## Selection by maximum zone-centre phonon frequency without LO shift among crystals of space group Cm

The aim is to find which of 13 crystals of space group Cm has a maximum zone-centre phonon frequency without LO shift of 698.8 cm⁻¹, within 30.0 cm⁻¹. The maximum zone-centre phonon frequency without LO shift is calculated for one candidate at a time with r2SCAN in the unnamed code.

For each candidate, the mean nearest-neighbour distance has been determined in earlier calculations:

| candidate | mean nearest-neighbour distance (Å) |
|---|---|
| AlGaInP3 | 2.3916 |
| Al6SbAs3P2 | 2.4293 |
| Sc3AlBN5 | 1.8693 |
| AlGaIn2N4 | 1.9745 |
| ZrHfSi2O8 | 1.7742 |
| ZnAg2SnSe3S | 2.4534 |
| ZrTiPb2O6 | 2.0143 |
| GePb3TeSe3 | 2.8194 |
| AlGaIn2As4 | 2.5017 |
| NbGa2SbO8 | 1.8928 |
| Al2In3SbAs4 | 2.5475 |
| ZrHfTi2O8 | 1.9082 |
| AlGaIn2P4 | 2.4123 |

For crystals of space group Cm, a larger mean nearest-neighbour distance has in earlier results usually been accompanied by a lower maximum zone-centre phonon frequency without LO shift. The next candidate was selected accordingly.

1. The first calculation, for AlGaIn2As4, yields a maximum zone-centre phonon frequency without LO shift of 350.3 cm⁻¹.
2. This result is too low, so a crystal with a smaller mean nearest-neighbour distance is taken next: AlGaIn2N4, with 1.9745 Å. It gives 698.6 cm⁻¹.

This crystal is therefore the one sought.